At which biaxial strain in the (0001) plane does Ba6NaLiN2 (P-6m2) have a volume per atom of 42.3 Å³, to within 0.1 Å³? Calculations with RPBE in SIESTA 5.4.2 are used to answer this. Runs are possible only at the following settings: 0, +1, +2 and +3 %.

At 0 %, the first result is 41.5 Å³. The value so far is too low. Because stretching a crystal usually gives it more volume, the next run uses +2 %, which gives 43.1 Å³. Next, +1 % is chosen as the setting nearest to +1.0 %, where a straight line through the last two runs meets the target. It gives 42.3 Å³. With this result inside the tolerance, no further runs are needed.